The minimum direct gap of YNiSb (half-Heusler) as a function of biaxial strain in the (001) plane

Calculations with LDA in VASP are used to find the biaxial strain in the (001) plane at which the minimum direct gap of YNiSb (half-Heusler) comes to 1.321 eV, to within 0.002 eV. Calculations are available only at -1.6, -0.8, 0, +0.8 and +1.6 %.

A first calculation at 0 % yields 1.303 eV. The value lies below the target, but with only one point the direction in which to proceed is undetermined. A run at +0.8 % gives 1.294 eV. A linear estimate from the last two runs places the target at about -1.60 %. The run is made at -1.6 %, the nearest available setting, and gives 1.325 eV. The target is now bracketed by the runs at -1.6 % and 0 %. A run at -0.8 %, between these two settings, gives 1.321 eV. This satisfies the tolerance. The search therefore ends, having required four runs in total.